## Screening crystals that contain lead for a given formation energy

The task is to find, among 12 crystals that contain lead, a crystal whose formation energy is -0.54 eV/atom within 0.08 eV/atom. Calculations with MACE-MPA-0 in MACE treat one candidate after another. Earlier calculations give the volume per atom of each candidate:

| candidate | structure | volume per atom (Å³) |
|---|---|---|
| TiTaPb2O6 | P4/mmm | 13.3 |
| MgSnPb2Te4 | P2/m | 32.6 |
| Sn2Pb3Se5 | R-3m | 29.1 |
| LiPb2BiO6 | P4/mmm | 15.3 |
| SrNb2PbO6 | I-42m | 13.7 |
| Sr2RuPbO6 | I4/m | 14.5 |
| BaTiPbO4 | I4mm | 15.3 |
| BaSn2PbO6 | P4/mmm | 14.3 |
| SrTiSnPbO6 | F-43m | 13.1 |
| K4PbO4 | P-1 | 22.0 |
| SrTiSnPbO6 | P4_2/mmc | 13.1 |
| PbTiO3 | cubic perovskite | 12.6 |

Previous work on crystals that contain lead shows that their volumes per atom and formation energies mostly increase together, which guides the selection. For BaSn2PbO6, calculated first, the result is -1.92 eV/atom. Too low. The next candidate should have a larger volume per atom, so we take Sn2Pb3Se5 (29.1 Å³). Its result is -0.52 eV/atom. That settles the search: this crystal is the one wanted.